Calculations (PBEsol, VASP) are used to find at which strain along [100] under uniaxial stress the maximum zone-centre phonon frequency without LO shift of Ti2CO2 (I-4m2) equals 714.5 cm⁻¹, to within 0.9 cm⁻¹. Only the settings 0, +1, +2 and +3 % are available for calculation.

The first run is made at 0 %. Result: 727.4 cm⁻¹. The first run was made at an end of the available range and gave a value that was too high, so only settings on one side remain. +1 % was run next and gave 720.9 cm⁻¹. The linear estimate is about +2.0 %. Nearest setting: +2 %. Result: 715.0 cm⁻¹. This falls within the tolerance, so no further settings were tried.